# Finding the strain along [010] under uniaxial stress that gives Y2AlSi2 (Immm) the wanted volume per atom

For Y2AlSi2 (Immm), we look for the strain along [010] under uniaxial stress at which the volume per atom comes to 20.829 Å³, allowing 0.020 Å³ either way. We use r2SCAN in VASP for each calculation. One practical point before we go on: calculations can be done only at 0, +1.5, +3 and +4.5 %.

The first run, at 0 %, gives 20.340 Å³. The value so far is too low. Since stretching a crystal usually gives it more volume, the next run uses +3 %, and it gives 20.640 Å³. Following a straight line through the last two runs, the target should be at about +4.9 %. So we try +4.5 %, the nearest available setting, and get 20.828 Å³. Good, that lies within the tolerance of the target value. The search ends here.